**Finding the share of Zr replaced by Ti that gives ZrZnN2 (P3m1) a chosen lattice parameter c**

The aim here is to find the share of Zr replaced by Ti at which the lattice parameter c of ZrZnN2 (P3m1) reaches 5.196 Å, to within 0.003 Å. This was done with calculations using PET-OMat-S+D3(BJ) in UPET 0.3.1. It should be said that runs could only be carried out at 0, 33.3, 66.7 and 100 %, and no intermediate settings were considered.

The search began with a run at 0 %, giving 5.263 Å.

The first run used the setting at one end of the available range, and the value it gave was too high. This meant that only the settings on one side of it were left to try, so the next run used 66.7 %, which gave 5.211 Å.

A straight line through the last two runs reaches the target at about 86 %. The nearest available setting is 100 %, which gives 5.197 Å.

The result is within the tolerance of the target, so the search finished after three runs.